## Finding the biaxial strain in the (0001) plane that gives AlGa2As2N (P3m1) a chosen strain normal to the plane

My aim was to find the biaxial strain in the (0001) plane for which the strain normal to the plane of AlGa2As2N (P3m1) comes to -0.347 % with an accuracy of 0.080 %. I did this with PBE in VASP. The settings available to me were -1.5, -0.75, +0.75 and +1.5 %, and no others.

My first run, at +1.5 %, gave -0.758 %. The value so far was too low. Since a crystal that is stretched in a plane usually gets thinner across it, I moved to +0.75 %, which gave -0.382 %. Because this result is within the tolerance of the target, I did not need any further runs.